## Finding a crystal with a chosen formation energy among crystals that contain zirconium

The target is a formation energy of -2.795 eV/atom, within 0.100 eV/atom. The candidates are 14 crystals that contain zirconium. One candidate at a time is calculated with MACE-MPA-0 in MACE.

Earlier calculations provide the mean nearest-neighbour distance for all candidates. The table gives them.

| candidate | structure | mean nearest-neighbour distance (Å) |
|---|---|---|
| Zr4HfTi3Si8 | Pm | 2.537 |
| ZrHfSiSnSe8 | Pmmm | 2.603 |
| Zr2SiSnO8 | I-4m2 | 1.863 |
| ZrSiO4 | I4_1/amd | 1.730 |
| BaSrZrSnO6 | I-4 | 2.224 |
| ZrVSiN | R3m | 2.243 |
| Zr3HfN4 | P4/mmm | 2.266 |
| BaZrCuO4 | I4mm | 2.117 |
| NaScZr2O6 | P4/mmm | 2.203 |
| Zr3HfS8 | Pm | 2.582 |
| Sc2ZrAs2Se2 | Pmmm | 2.690 |
| Ba2ZrTiO6 | Pmm2 | 2.160 |
| Zr8Al2C3N3 | P-3m1 | 2.378 |
| Zr5CN4 | I4/m | 2.293 |

For crystals that contain zirconium, the mean nearest-neighbour distance and the formation energy tend to rise together. A larger mean nearest-neighbour distance usually means a higher formation energy. The search uses this pattern. The first candidate is Ba2ZrTiO6. Its formation energy comes out as -3.297 eV/atom. The result falls short. Next comes Zr5CN4, with a larger mean nearest-neighbour distance of 2.293 Å. The calculation gives -1.618 eV/atom. The linear estimate from the last two results is a mean nearest-neighbour distance of roughly 2.200 Å. NaScZr2O6, with 2.203 Å, is the closest of those left, and its result is -2.903 eV/atom. If the last two results are joined by a straight line, the target corresponds to a mean nearest-neighbour distance of roughly 2.211 Å. Among those not yet calculated, BaSrZrSnO6 (2.224 Å) is nearest, and the result is -2.882 eV/atom. This result meets the target of -2.795 eV/atom. The search ends with this crystal.